## Finding the share of Br replaced by I that gives Li4BrCl3 (R-3m) the wanted band gap

For Li4BrCl3 (R-3m), I look for the share of Br replaced by I that brings the band gap to 4.7 eV, with a tolerance of 0.1 eV. Each run is an LAK calculation in VASP. The geometries were fixed in advance by a relaxation with PBE, and these calculations used them as they were. I can only run the calculation at the following settings: 0, 33.3, 66.7 and 100 %.

My first run is at 100 %. The result is 4.1 eV. At the extreme setting I started from, the result was too low. With just one direction left open, 33.3 % is next, and it gives 5.5 eV. A linear estimate based on the last two runs gives about 71 %. Since 66.7 % is the nearest setting available, I run it and find 4.8 eV. With this I have reached 4.7 eV within the tolerance, after three runs in all.